**Crystals of two elements: selecting by density**

Question: which of 14 crystals of two elements has a density of 6.2 g/cm³, within 0.5 g/cm³? The density is calculated with r2SCAN-L in VASP 6.6.1, one candidate at a time.

The mean atomic mass is known for all of them. It is listed below.

\begin{tabular}{lr}
\hline
candidate & mean atomic mass (u) \\
\hline
SiO2 (P4\_12\_12) & 20 \\
V7Pt (Im-3m) & 69 \\
TaSi2 (Cmcm) & 79 \\
SiC (wurtzite) & 20 \\
TiRh (P4/mmm) & 75 \\
GeTe2 (P4\_12\_12) & 109 \\
PdTe (NiAs type) & 117 \\
PdPt3 (Cmmm) & 173 \\
NbSi2 (Cmcm) & 50 \\
GaSe (rock salt) & 74 \\
MoP2 (Cmc2\_1) & 53 \\
TiAu4 (I4/m) & 167 \\
SnO2 (P6\_322) & 50 \\
SiGe (P-3m1) & 50 \\
\hline
\end{tabular}

For crystals of two elements, a higher mean atomic mass mostly goes with a higher density. We use this to pick the next candidate. NbSi2 is calculated first. It gives 5.5 g/cm³. The last result is too low. So a crystal with a higher mean atomic mass is next: MoP2, with 53 u. It gives 5.9 g/cm³. This is the crystal that was sought.